To find out which thickness of a film with (001) faces gives Mg2Zn (C2/c) a mean nearest-neighbour distance of 2.9292 Å, within 0.0005 Å, we carry out a series of PBE calculations in VASP 6.6.1. Calculations are available only at the following settings: 5, 7.5, 10 and 12.4 Å.

The search opens with a run at 12.4 Å, which gives 2.9272 Å.

The opening run was placed at the edge of the range of settings. Its result fell short of the target, which leaves only the settings on one side to explore. Moving to 10 Å gives 2.9291 Å.

That is close enough to the target of 2.9292 Å, and the search stops.